The goal is to find the biaxial strain in the (0001) plane at which the volume per atom for ZnCdHgS3 (P3m1) comes to 24.04 Å³, within 0.06 Å³. I ran PBE calculations in SIESTA at several settings. Only -2, -1, 0, +1 and +2 % are available as settings for the runs, so intermediate values can't be checked directly.

First run: 0 %, giving 24.57 Å³. The current value is too high, and stretching a crystal usually gives it more volume. That makes -2 % the sensible next step. It gave 24.00 Å³. Good enough, as it's inside the tolerance, and the search ends there.